Screening crystals of space group Cm for a given effective hole mass

Among 9 crystals of space group Cm, one is sought whose effective hole mass equals 2.31 mₑ to within 0.10 mₑ. Calculations with PBEsol in CP2K are made for a single candidate at a time. Prior to these calculations, all structures had been relaxed using r2SCAN. The candidates and their minimum direct gap, as obtained in earlier calculations, are tabulated below.

<table>
<tr><th>candidate</th><th>minimum direct gap (eV)</th></tr>
<tr><td>ZrSi2GeO8</td><td>4.13</td></tr>
<tr><td>ZnCd6Te6Se</td><td>0.47</td></tr>
<tr><td>MgCd6Te6Se</td><td>0.62</td></tr>
<tr><td>Ta2Nb4O15</td><td>2.83</td></tr>
<tr><td>CdCu2SiSeS3</td><td>0.74</td></tr>
<tr><td>AlGa2In2P5</td><td>1.22</td></tr>
<tr><td>Si7GeC8</td><td>2.22</td></tr>
<tr><td>ZrHfSi2O8</td><td>4.45</td></tr>
<tr><td>AlIn3B2N6</td><td>0.73</td></tr>
</table>

The choice is guided by earlier results for crystals of space group Cm, in which a larger minimum direct gap usually accompanies a larger effective hole mass. First to be calculated is CdCu2SiSeS3, with an effective hole mass of 0.40 mₑ. The result lies below the target. The next choice, Ta2Nb4O15, has a larger minimum direct gap of 2.83 eV and gives 1.95 mₑ. The value falls short of the target, so the next candidate should have a larger minimum direct gap. ZrSi2GeO8, at 4.13 eV, gives 2.69 mₑ. The search ends without a match. Judging by the results so far and the rule used to guide the search, the sought crystal should have a minimum direct gap between 2.83 eV and 4.13 eV, yet none of the untried candidates falls within that range. The closest result was that of Ta2Nb4O15, at 1.95 mₑ.